The mean nearest-neighbour distance of MgZnSe2 (P-4m2) should come to 2.554 Å, within 0.001 Å. The biaxial strain in the (100) plane that achieves this is sought with PBE in SIESTA. The available settings are -0.5, 0, +0.5 and +1 %, and nothing in between can be run.

Starting at 0 % yields 2.545 Å. Because stretching a crystal usually moves its atoms apart, a value that is too low calls for a move toward +1 %. There the result is 2.554 Å. Close enough to 2.554 Å. The search stops after two runs.